At which biaxial strain in the (001) plane does the density of AlNi3 (Cu3Au type) reach 7.513 g/cm³, within 0.010 g/cm³? Calculations with PET-OMat-S in UPET answer this. Runs are possible only at -2, -1, 0, +1 and +2 %.

The search begins at -2 %, which gives 7.626 g/cm³. So far the value is too high. It is known that stretching a crystal usually lowers its density. This points to -1 % as the next setting. The result is 7.564 g/cm³.

The linear estimate from the last two runs is about -0.2 %. The next run uses the nearest available setting, 0 %, and gives 7.507 g/cm³. This is within the tolerance. The search ends.